# Steering the maximum zone-centre phonon frequency without LO shift of CdSe (wurtzite) with the biaxial strain in the (11-20) plane

The goal is to find the biaxial strain in the (11-20) plane at which the maximum zone-centre phonon frequency without LO shift of CdSe (wurtzite) comes to 178.88 cm⁻¹, give or take 0.60 cm⁻¹. The tool for this is PBEsol, run in VASP. Runs were possible at a fixed set of values, namely -1.6, -0.8, 0, +0.8 and +1.6 %.

At 0 %, the first calculation yields 184.80 cm⁻¹.

Too high, then. One point alone does not reveal the direction, so the next run is at +1.6 %. It returns 178.53 cm⁻¹. The value falls within the tolerance. With two runs, the search is complete.